## Which of the crystals of space group Pm-3m that contain boron reaches a target volume per atom

Calculations with LDA, run in GPAW, are made one candidate at a time to find which of 8 crystals of space group Pm-3m that contain boron reaches a volume per atom of 9.80 Å³, within 0.20 Å³.

For every candidate, the mean atomic mass is known in advance and given below.

| candidate | mean atomic mass (u) |
|---|---|
| Hf4BC3 | 95 |
| Sc3PbB | 71 |
| CeIr3B | 146 |
| CaB6 | 15 |
| LaB6 | 29 |
| CeRh3B | 92 |
| SrB6 | 22 |
| Ti3AlB | 36 |

The choice here is guided by earlier results for crystals of space group Pm-3m that contain boron: a higher mean atomic mass mostly comes with a larger volume per atom. We start with CeRh3B, which gives 14.38 Å³. This is too high, so a crystal with a lower mean atomic mass is tried next: LaB6, whose mean atomic mass is 29 u. It gives 9.83 Å³. With this result, the search has found its crystal after two runs.